## Finding the strain along [001] under uniaxial stress that gives Gd2MgGe2 (P4/mbm) a chosen volume per atom

This section searches for the strain along [001] under uniaxial stress that gives Gd2MgGe2 (P4/mbm) a volume per atom of 23.08 Å³, within 0.01 Å³, using PBE in VASP. The available settings are -0.75, 0, +0.75 and +1.5 %. Calculations at any other setting cannot be requested.

A first run at 0 % yields 23.15 Å³. So far the result is too high, and stretching a crystal usually gives it more volume. The search therefore moves to -0.75 %, on the side that corrects this, and obtains 23.08 Å³. With that, the target is reached within the tolerance and the workflow stops.